This section looks for a crystal among 15 crystals of space group Amm2 whose maximum zone-centre phonon frequency without LO shift is 726.02 cm⁻¹, give or take 20.00 cm⁻¹. Candidates are calculated one by one with MACE-MPA-0 in MACE 0.3.16.

The mean nearest-neighbour distance of every candidate is already known from earlier calculations. The table below collects these values.

| candidate | mean nearest-neighbour distance (Å) |
|---|---|
| Al3NiPtRh | 2.547 |
| KScSn2O6 | 2.111 |
| Co3Pd2MoSi3 | 2.347 |
| Ta2WCN2 | 2.199 |
| LiCu3O8 | 1.767 |
| TiWO5 | 1.913 |
| ZrTiSn2O6 | 2.011 |
| ScNbGe2O6 | 1.945 |
| Ba2ScTaO6 | 2.170 |
| FeCoP | 2.211 |
| Ti3MoCN3 | 2.092 |
| Ti5TaO10 | 1.958 |
| Hf3Ti3Al2Au | 2.768 |
| LuYInNi2 | 2.639 |
| Ca3LaTaAl3O12 | 2.013 |

Earlier work on crystals of space group Amm2 suggests a helpful rule for them: where the mean nearest-neighbour distance is larger, the maximum zone-centre phonon frequency without LO shift is mostly lower. This guides the choice.

First up is TiWO5, which gives 799.75 cm⁻¹. Too high, so a larger mean nearest-neighbour distance is called for. The next choice is Ca3LaTaAl3O12, at 2.013 Å, and it yields 827.28 cm⁻¹. Against the rule of thumb, the result for Ca3LaTaAl3O12 moved away from the target, so the mean nearest-neighbour distance is clearly not all that counts. The search continues. Since the result is above the target, the next candidate should have a larger mean nearest-neighbour distance. We pick Ba2ScTaO6 (2.170 Å), which gives 735.09 cm⁻¹. It therefore matches the target of 726.02 cm⁻¹, and the search is complete.